## Adjusting pressure to set the minimum optical phonon frequency of Al2Ru (I4/mmm)

The aim was a minimum optical phonon frequency of 266.3 cm⁻¹ for Al2Ru (I4/mmm), with a tolerance of 3.0 cm⁻¹, reached by varying the pressure. All runs were done in VASP 6.6.1 at the PBEsol level. Runs were available for 0, 5, 10, 15 and 20 GPa, and only for these.

The run at 20 GPa came first and yielded 305.2 cm⁻¹. The value from the first run was too high. That run had used an extreme setting, so all remaining settings lay on one side of it, and 10 GPa came next, giving 281.2 cm⁻¹. A straight line through the last two runs reached the target at about 3.8 GPa. The nearest available setting was 5 GPa, which gave 267.8 cm⁻¹. This lay close enough to 266.3 cm⁻¹, and the search was ended after three runs.